At which biaxial strain in the (0001) plane does the strain normal to the plane of GaIn3Se3S (P3m1) come to 0.694 %, within 0.100 %? Calculations with r2SCAN+D3(BJ), performed in VASP, are used to answer this. Only the following settings can be evaluated: -2, -1, +1 and +2 %.

The first run, at -2 %, gives 1.203 %.

The value so far is too high. Since a crystal that is stretched in a plane usually gets thinner across it, the next run uses -1 %, which gives 0.638 %.

This is within the tolerance of the target, and the search ends.